# On the biaxial strain in its plane required for a given ionisation energy of Sn4TeSe3 (single layer)

The aim was an ionisation energy of 4.93 eV for Sn4TeSe3 (single layer), to within 0.02 eV, by adjusting the biaxial strain in its plane. The calculations used HSE12s in VASP 6.6.1. The crystal structures had been relaxed with HSE06 before these calculations. No settings other than 0, +0.75, +1.5 and +2.25 % can be used for the runs.

At +0.75 %, the calculation gives 4.73 eV. This falls short of the target. To find out which direction raises it, a second run at 0 % was made, giving 4.62 eV. A straight line through the last two runs reaches the target at about +2.11 %. The nearest available setting is +2.25 %, which gave 4.93 eV. This meets the target within the tolerance. The search is complete after three runs.